Question: at which pressure does the mean nearest-neighbour distance of LaYAl2O6 (I-42m) reach 1.9561 Å, within 0.0020 Å? Answered with PBEsol calculations in GPAW. Calculations can be done at 0, 4, 8, 12 and 16 GPa only.

The first run, at 4 GPa, gives 1.9854 Å.

The last result is too high, and pressure usually brings the atoms closer together. The next run therefore uses 12 GPa and gives 1.9649 Å.

A straight line through the last two runs reaches the target at about 15.4 GPa. Nearest available setting: 16 GPa, giving 1.9556 Å.

That is near enough to 1.9561 Å, so the search ends after three runs.